This search looks for the pressure at which the lattice parameter c of SrZrAl2O6 (R32) comes to 12.9358 Å, to within 0.0200 Å. PBE calculations, run in VASP. We can compute at 0, 3, 6 and 12 GPa, and at no setting in between.

Run 1: 12 GPa, result 12.5954 Å. As pressure usually shortens the lattice parameters, a value that is too low calls for a step toward 3 GPa. That run gives 12.8355 Å. The last two runs put the target at about -0.8 GPa on a straight line. The closest setting, 0 GPa, gives 12.9312 Å. This result is close enough to 12.9358 Å, and the search ends.

Runs so far, in the order they were carried out:

```
pressure (GPa),c (Å)
12,12.5954
3,12.8355
0,12.9312
```